For VGaPb2O6 (P4/mmm), the pressure is sought at which the lattice parameter a comes to 3.8472 Å, with a tolerance of 0.0040 Å. Each run uses PET-MAD-S 1.6 as implemented in UPET. The available runs are restricted to the settings 0, 4, 8 and 12 GPa.

A first calculation at 0 GPa gives 3.8741 Å.
The last value was too high. Because pressure usually shortens the lattice parameters, the search continued at 4 GPa, where the value is 3.8475 Å.
The target of 3.8472 Å is reached at 4 GPa, where the result is 3.8475 Å, after two runs.